Among 10 crystals of space group Pnma that contain oxygen, we seek one with a band gap of 4.146 eV within 0.200 eV. The calculations use PBE as implemented in CP2K 2026.2, one candidate at a time.

For each candidate, the formation energy is known from previous calculations. These values are shown below.

| candidate | formation energy (eV/atom) |
|---|---|
| LiTaGeO5 | −2.3222 |
| ZnSnO3 | −1.3340 |
| CaZrO3 | −3.3025 |
| LiNbGeO5 | −2.1759 |
| WSbO5 | −1.4786 |
| Li2HClO | −1.6882 |
| LaLuO3 | −3.4484 |
| NaLiO | −1.4781 |
| CdSnO3 | −1.2798 |
| WPO5 | −2.1176 |

Among crystals of space group Pnma that contain oxygen, those with a higher formation energy mostly have a smaller band gap, according to earlier results. The search uses this trend.

We start with WPO5, which gives 0.000 eV.

Since the value is below the target, we try LaLuO3, with a lower formation energy of −3.4484 eV/atom. This gives 4.645 eV.

By a linear estimate, the target corresponds to a formation energy of about −3.3054 eV/atom. CaZrO3, at −3.3025 eV/atom, is the nearest remaining choice. It yields 4.029 eV.

With this result inside the tolerance, the search identifies this crystal and stops.